Among 11 crystals of space group P4/mmm, one with a formation energy of -1.219 eV/atom, to within 0.100 eV/atom, is sought. Each candidate is calculated in turn with PBEsol in VASP. Earlier calculations provide the mean nearest-neighbour distance of all candidates. They are listed here.

```json
[
  {"candidate": "Sr2CaSn3O9", "mean nearest-neighbour distance (Å)": 2.1885},
  {"candidate": "Sc3TiAl2O9", "mean nearest-neighbour distance (Å)": 1.9517},
  {"candidate": "MoPbSO2", "mean nearest-neighbour distance (Å)": 2.2354},
  {"candidate": "NaAgICl", "mean nearest-neighbour distance (Å)": 2.8845},
  {"candidate": "CrSeO6", "mean nearest-neighbour distance (Å)": 1.7953},
  {"candidate": "La6ZnInC2", "mean nearest-neighbour distance (Å)": 2.7776},
  {"candidate": "Cs2LiGaI6", "mean nearest-neighbour distance (Å)": 3.0253},
  {"candidate": "La2ScAlO6", "mean nearest-neighbour distance (Å)": 2.0682},
  {"candidate": "Mg5ZnSe6", "mean nearest-neighbour distance (Å)": 2.6853},
  {"candidate": "MnHg3", "mean nearest-neighbour distance (Å)": 2.9904},
  {"candidate": "KYCo2O6", "mean nearest-neighbour distance (Å)": 1.9978}
]
```

Earlier data on crystals of space group P4/mmm show that the formation energy is mostly higher where the mean nearest-neighbour distance is larger. This holds for crystals of space group P4/mmm and directs the search.

La6ZnInC2 comes first and gives a formation energy of -0.181 eV/atom.

Too high, so the search moves to a smaller mean nearest-neighbour distance. MoPbSO2, with 2.2354 Å, gives -1.185 eV/atom.

This is the crystal that was looked for, and the search ends.